# Identifying, among indium vacancies, a crystal with a given defect formation energy

To find which of 10 indium vacancies reaches a defect formation energy of 1.4 eV to within 0.2 eV, candidates were calculated in turn using MACE-MPA-0+D3(BJ) as implemented in MACE.

Earlier calculations give the outward shift of the neighbours for each candidate, as shown below.

| candidate | crystal structure | defect | mean outward shift of neighbours (Å) |
|---|---|---|---|
| InTe | R3m | In vacancy (site 1 of 2), +1.2% biaxial strain in the (0001) plane, cell of 27 atoms | −0.7 |
| Ga2In3N5 | R3m | In vacancy (site 3 of 3), cell of 29 atoms | 0.0 |
| GaIn4As5 | R3m | In vacancy (site 3 of 4), cell of 29 atoms | −0.4 |
| GaInCu2O4 | P-3m1 | In vacancy, cell of 31 atoms | 0.1 |
| Al2GaInO6 | R3 | In vacancy, cell of 39 atoms | 0.1 |
| TaInO4 | P2/c | In vacancy, cell of 23 atoms | 0.0 |
| In5Sb2P3 | Cm | In vacancy (site 4 of 5), cell of 29 atoms | −0.3 |
| GaIn3Te4 | P3m1 | In vacancy (site 1 of 3), cell of 31 atoms | −0.6 |
| In4TeSe2S | P3m1 | In vacancy (site 2 of 4), cell of 31 atoms | 0.2 |
| Sc3InN4 | I4/mmm | In vacancy, cell of 31 atoms | 0.1 |

Earlier results for indium vacancies show that those with a larger outward shift of the neighbours mostly have a higher defect formation energy, and this trend guided the choice.

The initial candidate, the In vacancy in Al2GaInO6, has a calculated defect formation energy of 7.7 eV.

Since the value exceeds the target, the next candidate is the In vacancy in GaIn3Te4, whose outward shift of the neighbours is smaller at −0.6 Å. Its result is 1.8 eV.

A straight line through the last two results puts the target at an outward shift of the neighbours of about −0.6 Å. Of the remaining candidates, the In vacancy in InTe comes closest with −0.7 Å, and it gives 1.5 eV.

This crystal is therefore the one that was sought, and the search ended there.